Which share of Si replaced by Sb brings the maximum lasting d-shell moment of Fe11Si5 (Pm-3m) to 2.386 μB, within 0.002 μB? PBEsol+DMFT calculations in w2dynamics 1.1.5 on the bands of Quantum ESPRESSO 7.5 are made at several settings to find out. Geometries were taken from a prior relaxation with r2SCAN. The calculations assume a paramagnet at 600 K. The available settings are limited to 0, 5, 10 and 20 %.

At 20 %, the first result is 2.455 μB.

The starting setting lay at the limit of the range, and its value exceeded the target. All remaining candidates lay on one side of it. 5 % was tried next and gave 2.387 μB.

This is within the tolerance. The search ends after two runs.